### Identification of a crystal with a given band gap among crystals of space group Fm-3m

The question is which of 12 crystals of space group Fm-3m has a band gap of 0.58 eV, within 0.10 eV. The band gap is calculated for one candidate at a time with PW91 in FLEUR MaX-R8.1. Structural relaxation preceded the calculations and was carried out with PBEsol.

Known values of the mean atomic mass for the candidates are as follows.

| candidate | mean atomic mass (u) |
|---|---|
| Ba2TiSnO6 | 53.72 |
| Rb2SnBr6 | 85.45 |
| RbK2BiCl6 | 58.53 |
| Ba2ZrTiO6 | 50.97 |
| NaSr2OsS6 | 58.08 |
| Ag2SnBr6 | 90.43 |
| Rb2WCl6 | 63.05 |
| YScAl2O6 | 28.38 |
| Cu3Bi | 99.90 |
| Cs2PtCl6 | 74.84 |
| MgAg6Cl8 | 63.67 |
| Cd3Ge | 102.47 |

For crystals of space group Fm-3m, previous calculations indicate that the band gap is mostly smaller where the mean atomic mass is higher. The candidates are selected on this basis.

YScAl2O6 is calculated first and gives 1.78 eV.

Being above the target, the result points to a crystal with a higher mean atomic mass. For Ba2ZrTiO6, with 50.97 u, the calculation gives 2.41 eV.

Contrary to expectation, the calculation for Ba2ZrTiO6 moves the result away from the target. The mean atomic mass is therefore not decisive by itself. The search is continued. Being above the target, the result points to a crystal with a higher mean atomic mass. For Rb2SnBr6, with 85.45 u, the calculation gives 1.18 eV.

A linear estimate from the last two results puts the target near a mean atomic mass of 102.27 u. The closest remaining candidate is Cd3Ge, with 102.47 u, which yields 0.00 eV.

The last two results, connected by a straight line, point to a mean atomic mass of about 94.10 u. The next candidate is therefore Ag2SnBr6, whose mean atomic mass of 90.43 u is closest. Its result is 0.52 eV.

With this result the search among the crystals is complete, after five runs.